## A target net spin moment per atom among crystals that contain fluorine

Which of 12 crystals that contain fluorine has a net spin moment per atom of 0.24 μB? A deviation of up to 0.03 μB is accepted. The net spin moment per atom is computed with vdW-DF-C09 in SIESTA 5.4.2, for one crystal after another.

Earlier calculations give the volume per atom for every candidate. They are listed below.

| candidate | volume per atom (Å³) |
|---|---|
| KNiF3 (I4/mcm) | 12.75 |
| Na2CuF4 (P2_1/c) | 12.19 |
| Cs2MnTlF6 (Fm-3m) | 18.38 |
| Sr2Fe2S2OF2 (I4/mmm) | 15.52 |
| NiPtF6 (R-3) | 11.39 |
| FeCoF4 (Cmmm) | 11.64 |
| CoPtF6 (R-3) | 11.63 |
| KFeF3 (I4/mcm) | 13.50 |
| KCrF3 (I4/mcm) | 13.85 |
| Na4CuPdF8 (P-1) | 12.65 |
| Ca2Fe2S2OF2 (I4/mmm) | 13.98 |
| Ba2Fe2S2OF2 (I4/mmm) | 17.36 |

The choice of candidates is guided by earlier results for crystals that contain fluorine. In these, the net spin moment per atom is mostly larger when the volume per atom is larger. The search begins with KNiF3, which gives a net spin moment per atom of 0.40 μB. The value is too high. CoPtF6 is calculated next, because its volume per atom of 11.63 Å³ is smaller. The result is 0.38 μB. Since the value is too high, the next crystal needs a smaller volume per atom. NiPtF6 has a volume per atom of 11.39 Å³. Its calculated value is 0.25 μB. The sought crystal has been found. No further candidates are checked.